Finding the biaxial strain in the (001) plane at which Si2Ge2SnC (Cm) reaches a given mean nearest-neighbour distance

This search looked for the biaxial strain in the (001) plane that brought the mean nearest-neighbour distance of Si2Ge2SnC (Cm) to 2.1483 Å, with a tolerance of 0.0020 Å, using PET-MAD-S 1.6 in UPET. Only the settings -1.2, 0, +1.2 and +2.4 % were available for the runs.

The first run, at 0 %, gave 2.1355 Å. At this point the result was too low. It is known that stretching a crystal usually moves its atoms apart. The search therefore moved to +2.4 %, which gave 2.1590 Å. From the last two runs, a linear estimate placed the target near +1.3 %. The nearest available setting, +1.2 %, gave 2.1479 Å. This value was accepted as within the tolerance, which ended the search.